Using PBEsol in VASP 6.6.1, we look for the thickness of a film with (0001) faces that brings the electron affinity of MgTiO3 (R-3) to 2.371 eV, within 0.002 eV. We treat the settings as a discrete list: 4.6, 9.2, 13.9 and 18.5 Å. A run at any value outside this list is not possible.

The first run, at 13.9 Å, gives 2.366 eV. We fall short of the target, but one point does not tell us which way to move. A second run at 18.5 Å gives 2.372 eV. That value lies close enough to the target, 2.371 eV, and we stop after two runs.